Search among crystals that contain indium for a target minimum direct gap

Which of 14 crystals that contain indium has a minimum direct gap of 1.239 eV, within 0.100 eV? Candidates are run in turn with PBEsol in CP2K 2026.2. Relaxation of the structures had been done separately with r2SCAN. Values of mean atomic mass, available for all candidates, are given in the following table.

```
candidate             mean atomic mass (u)
ScGa2InO6 (R3)                       39.52
Sc2AlInO6 (R3)                       32.77
In2O3 (Pnma)                         55.53
Na3In2CoO6 (C2/m)                    37.79
Ga5InN6 (P3m1)                       45.62
CaInAsSe (R3m)                       77.20
Al3In2N5 (R3m)                       38.06
MgInAsSe (R3m)                       73.25
Al11InO17 (P6_3/mmc)                 23.57
ScGa2InO6 (Imm2)                     39.52
ScInN2 (C2/m)                        46.95
InPO4 (P3_121)                       34.96
GaInO3 (C2/m)                        46.51
Al3InAsP3 (Cm)                       45.45
```

The choice of candidates follows a trend seen earlier for crystals that contain indium. Where the mean atomic mass is higher, the minimum direct gap is mostly smaller.

1. First candidate: In2O3. Calculated minimum direct gap: 0.335 eV.
2. Since the result is below target, Al3InAsP3 is chosen for its lower mean atomic mass of 45.45 u. It gives 1.689 eV.
3. A straight line through the two latest points meets the target near a mean atomic mass of 48.80 u, so ScInN2 (46.95 u) is chosen. Result: 1.254 eV.

This is the crystal that was looked for, and the search ends.